**Selecting among crystals of space group P2/m by density**

The aim is to find which of 13 crystals of space group P2/m has a density of 4.5 g/cm³, to within 0.2 g/cm³. The density is calculated with CHGNet 0.3.0 in the chgnet package, one candidate at a time. Each candidate is listed below together with its mean atomic mass, which is already known.

\begin{tabular}{lr}
\hline
candidate & mean atomic mass (u) \\
\hline
HfV3O8 & 38.28 \\
Pb8SeS7 & 122.56 \\
InCu7O4 & 51.97 \\
NiCuSe2S2 & 57.38 \\
Si3SnO8 & 27.58 \\
Ta3VO8 & 60.15 \\
Ni3Ag3Au2Sn4 & 114.04 \\
SiSn3O8 & 42.68 \\
Zr2SiGeO8 & 34.26 \\
Li4CrFe3O8 & 23.46 \\
CsRbBi2F8 & 65.69 \\
MnFe3Ni4 & 57.16 \\
Ti6CN5 & 30.77 \\
\hline
\end{tabular}

Among crystals of space group P2/m, a higher mean atomic mass has mostly gone with a higher density in earlier results, and the choice of candidates is guided by this.

Beginning with HfV3O8, the result is 5.8 g/cm³. The result is above the target, which points to a crystal with a lower mean atomic mass. Si3SnO8, whose mean atomic mass is 27.58 u, gives 5.1 g/cm³. The value is too high. A crystal with a lower mean atomic mass is taken next, Li4CrFe3O8 (23.46 u), and gives 4.1 g/cm³. The search ends here without a result. By the rule applied and the data gathered, the mean atomic mass of the wanted crystal ought to lie between 23.46 u and 27.58 u. No remaining candidate has a value in this window. The closest approach was 4.1 g/cm³, for Li4CrFe3O8.